The aim was a static permittivity of 15.0 for Na3ClO (Pm-3m), with a tolerance of 0.2, reached by varying the biaxial strain in the (111) plane. All runs were done in Quantum ESPRESSO 7.5 at the PBEsol level. Runs were available for -2, -1, 0, +1 and +2 %, and only for these.

The first run, at 0 %, gave 16.0. A second run was made at +2 %, because the value was too high and one run did not show the direction. This run gave 20.0. The previous step led away from the target, so a run at -2 %, on the opposite side, followed, giving 14.4. At -1 %, between -2 % and 0 %, where the target had been bracketed, the result was 15.0. The search ended here, since the result was within the tolerance.